### Screening crystals of space group P4/mmm by bulk modulus

Target: a bulk modulus of 48.3 GPa, within 10.0 GPa. Candidates: 12 crystals of space group P4/mmm. Each is calculated with MACE-MPA-0 in MACE, one at a time. The table below lists the volume per atom of each candidate from earlier calculations.

| candidate | volume per atom (Å³) |
|---|---|
| KLaNb2O6 | 13.5 |
| Ta2NbVC4 | 10.8 |
| CoNiIr2Ru4 | 13.4 |
| NiPt6Si | 14.7 |
| BaYAg2O5 | 15.1 |
| Sc2PCl3 | 23.3 |
| Fe6CoPt5 | 13.7 |
| Mg2AgPt | 17.2 |
| ZrZnSeO2 | 18.7 |
| TaWC2 | 10.8 |
| RbRu2BiO6 | 12.8 |
| ZrTiCN | 11.3 |

Earlier results for crystals of space group P4/mmm show that those with a larger volume per atom mostly have a lower bulk modulus. This guides the choice.

The first candidate is ZrTiCN. Its bulk modulus comes out at 251.7 GPa. The result exceeds the target. We move to Mg2AgPt, with a larger volume per atom of 17.2 Å³, and get 78.2 GPa. A linear estimate from the last two results gives a volume per atom of about 18.2 Å³. The closest remaining candidate is ZrZnSeO2 (18.7 Å³), which gives 94.2 GPa. ZrZnSeO2 did not follow the expected trend. Its result moved away from the target, so the volume per atom does not explain everything. The search continues. To bring the value down, a crystal with a larger volume per atom is chosen. This is Sc2PCl3 (23.3 Å³), which gives 54.6 GPa. That is within the tolerance, so this crystal is the one sought. The search took four runs.